Our question is simple to state: what strain along [1-100] under uniaxial stress brings the mean nearest-neighbour distance of Al4C3 (R-3m) to 1.962 Å, to within 0.001 Å? Calculations with PBEsol in SIESTA 5.4.2 will tell us. Runs are available at -4.5, -3, -1.5 and 0 % and at no other settings.

The first run, at -4.5 %, gives 1.953 Å. The result is too low, and stretching a crystal usually moves its atoms apart. Following that, we choose -3 % for the next run and obtain 1.959 Å. Since the last step helped but fell short, the next run is at 0 %, further along. It gives 1.974 Å. Since -3 % and 0 % bracket the target, the next run goes in between, at -1.5 %. The result is 1.966 Å. None of the available settings gives a result within the tolerance. The target of 1.962 Å falls between the results for -3 % and -1.5 %, which are neighbours. The closest is -3 %, with 1.959 Å. Linear interpolation between the two results suggests the target would be met at about -2.4 %.

The runs described so far are summarised below, in the order in which they were done.

```
strain (%)  mean nearest-neighbour distance (Å)
-4.5                                      1.953
-3                                        1.959
0                                         1.974
-1.5                                      1.966
```